Setting the ionisation energy of SiGe (Pmma) through the thickness of a hydrogen-capped film with (100) faces

The goal is an ionisation energy of 5.05 eV for SiGe (Pmma), within 0.03 eV. We look for the thickness of a hydrogen-capped film with (100) faces that gives it. The runs use PBE in VASP. Nothing between the listed points is computed. The available settings are 4, 7.9, 11.9 and 15.8 Å.

First try: 15.8 Å. That gives 4.48 eV. At the extreme setting used first, the computed value is too low. The remaining settings lie on a single side, and 11.9 Å is taken next. It gives 4.52 eV. Still short of the target, though moving the right way. At 7.9 Å we get 4.63 eV. The value improved but has not reached the target. So we continue to 4 Å, which gives 5.05 eV. That result falls inside the tolerance. The search ends here, with four runs in total.